The question is this. At what biaxial strain in the (0001) plane does the volume per atom of LaYAl2O6 (R32) reach 10.213 Å³, within 0.020 Å³? We answer it with PBEsol calculations in VASP 6.6.1. Bear in mind that the runs are limited to -2.4, -1.6, -0.8 and 0 %.

Run one, at 0 %, returns 10.459 Å³. So far the value is too high. Since stretching a crystal usually gives it more volume, the search moves to -0.8 %. The result is 10.335 Å³. From the last two runs, a linear estimate gives roughly -1.59 %. The closest setting we can use is -1.6 %. There the value is 10.212 Å³. That lies within the tolerance. The search is complete after three runs.